I looked for the biaxial strain in the (0001) plane at which CdSe (wurtzite) has a mean nearest-neighbour distance of 2.637 Å, allowing 0.002 Å either way, and used PET-MAD-S 1.6 in UPET for every run. The available settings are -1.6, -0.8, 0, +0.8 and +1.6 %. No runs are possible between or beyond these values.

At +1.6 %, the first run gave 2.670 Å.

The current value is too high. Stretching a crystal usually moves its atoms apart, so I chose +0.8 % as the next setting. It gave 2.663 Å.

Drawing a straight line through the last two results, I expected the target near -2.17 %. The closest setting I could use was -1.6 %, which gave 2.638 Å.

Since this lies within the tolerance, no further runs were needed. The search took three runs in total.